The workflow varies the share of B replaced by Al for BN (P-6m2). It stops when the calculated lattice parameter c is within 0.0100 Å of 6.6356 Å. All runs use rVV10 in the unnamed plane-wave code. The available settings are limited to 0, 16.7, 50, 83.3 and 100 %.

The first run is at 83.3 %. It gives 6.2783 Å. The result lies below the target. The direction of change is not yet known. The next run, at 50 %, gives 6.4509 Å.

A straight line through the last two runs reaches the target at about 14 %. The nearest available setting is 16.7 %. The run at 16.7 % gives 6.6040 Å. The change moved the value toward the target without reaching it. The next run continues in the same direction, at 0 %. It gives 6.6289 Å. The target of 6.6356 Å is reached within the tolerance. The search stops after four runs.